How the band gap of HfSnO4 (Cmmm) responds to strain along [100] under uniaxial stress

At which strain along [100] under uniaxial stress does HfSnO4 (Cmmm) have a band gap of 3.700 eV, to within 0.010 eV? We address this with HSE06@PBE calculations in GPAW. Before these calculations, all structures had been relaxed with PBE. Only the settings 0, +1, +2 and +3 % were available for the runs.

Run one is at +1 %, with a result of 3.840 eV. The target is lower than this. A second point at 0 % is taken to find the direction. It returns 3.909 eV. Fitting a straight line to the last two runs points to about +3.0 %. We take +3 % as the nearest option. The result is 3.700 eV. The result is within the tolerance. No further runs are needed.